## Screening crystals that contain lithium for a target transverse speed of sound

Using vdW-DF-cx in SIESTA, we calculate the transverse speed of sound of 14 crystals that contain lithium one by one until we find a transverse speed of sound of 1.68 km/s within 0.10 km/s.

The mean nearest-neighbour distance of every candidate is already known from previous calculations. The values are collected here:

```
candidate              mean nearest-neighbour distance (Å)
LiLuCu2 (Heusler)                                    2.761
LiMgPdSn (F-43m)                                     2.814
LiZrAlPd (F-43m)                                     2.744
LiNbO3 (R3c)                                         1.928
Li2BiSbO6 (R3)                                       2.072
NaLi2P (Heusler)                                     2.731
LiIn2Pt (Heusler)                                    2.853
Li4H3I (Pm-3m)                                       2.544
Li2TaSbO6 (R3)                                       1.979
Li2SnPb (P4/mmm)                                     3.030
LiHfAlPd (F-43m)                                     2.728
LiMgAl (half-Heusler)                                2.760
Li2InNi (F-43m)                                      2.684
LiYAgP2 (Pmmm)                                       2.541
```

Previous results for crystals that contain lithium indicate that the transverse speed of sound is mostly lower when the mean nearest-neighbour distance is larger. That helps us choose among the candidates.

The first candidate is Li2BiSbO6, and its transverse speed of sound comes out as 2.39 km/s. The value exceeds the target. Next is Li4H3I, with a larger mean nearest-neighbour distance, namely 2.544 Å. The calculation gives 3.07 km/s. Here the trend breaks down: Li4H3I ends up further from the target. We keep in mind that the mean nearest-neighbour distance is only a rough guide and continue. Since the value exceeded the target, the next candidate was Li2SnPb, with a larger mean nearest-neighbour distance of 3.030 Å. Its result was 1.48 km/s. From the last two results, a linear estimate gives a mean nearest-neighbour distance of about 2.969 Å. Among the crystals not yet calculated, LiIn2Pt is closest with 2.853 Å. Its result is 1.72 km/s. The search ends here, since this is the crystal we wanted.